## Finding a target band gap among crystals that contain gallium

Among 12 crystals that contain gallium, one with a band gap of 1.51 eV ± 0.07 eV is to be found. r2SCAN+D3(BJ) calculations in VASP 6.6.1 are made for one candidate at a time. Prior to these calculations, the structures were relaxed with LDA.

Known values of mean atomic mass for all candidates are given in the following table.

```
candidate    structure  mean atomic mass (u)
AlGa3Sb4            Cm                 90.40
Ga2AsP           P-4m2                 61.34
Al3GaAsP3          R3m                 39.81
AlGa3SbN3         Pmm2                 49.99
Ga3In2AuSb6       P3m1                113.86
La2GaAg4Pb        R-3m                123.28
GaInSbAs           R3m                 95.31
Ga3AlAs4            Cm                 66.98
AlGa3SbP3         Pmm2                 56.35
Ga3In2BSb6        P3m1                 98.35
AlGa3P4             Cm                 45.01
Ga3AlN4             Cm                 36.52
```

Earlier results for crystals that contain gallium show that those with a higher mean atomic mass mostly have a smaller band gap. This was used to guide the choice of candidates.

Ga3AlAs4 is calculated first, and its band gap comes out as 1.23 eV. Since the value is too low, a lower mean atomic mass is looked for. Ga2AsP (61.34 u) is chosen and gives 1.47 eV. Since the result lies within the tolerance of the target, the search among the crystals is ended here, after two runs.